## Picking out one of the crystals of space group Pmn2_1 by its Debye temperature

We are looking for a crystal among 12 crystals of space group Pmn2_1 whose Debye temperature is 227.6 K to within 10.0 K. The Debye temperature is calculated for one candidate after another, using PET-OMat-S in UPET. The following table gives, for each candidate, the volume per atom found in earlier calculations.

\begin{tabular}{lr}
\hline
candidate & volume per atom (Å³) \\
\hline
NiIrGe2 & 15.04 \\
ZrPtSi2 & 15.90 \\
MnCoP2 & 11.54 \\
CuAgAs2S2 & 21.75 \\
BaCaH4 & 15.39 \\
MgCu2SiS4 & 18.97 \\
Ag2As2PBr & 25.86 \\
NiPtSiGe & 14.61 \\
PdPtSi2 & 15.21 \\
ZrHfC & 16.81 \\
SrCaH4 & 13.42 \\
GaAlN2 & 11.18 \\
\hline
\end{tabular}

A useful guide here comes from earlier results for crystals of space group Pmn2_1. In these, a larger volume per atom is mostly found together with a lower Debye temperature, and we chose candidates accordingly.

First we calculate SrCaH4, which gives 459.4 K.

Since we are above the target, we look for a larger volume per atom. For MgCu2SiS4 it is 18.97 Å³, and the result is 371.6 K.

That lies above the target, so we move to CuAgAs2S2, which has a larger volume per atom of 21.75 Å³. The calculation gives 227.5 K.

With 227.5 K, CuAgAs2S2 is a crystal that meets the target. That took three runs.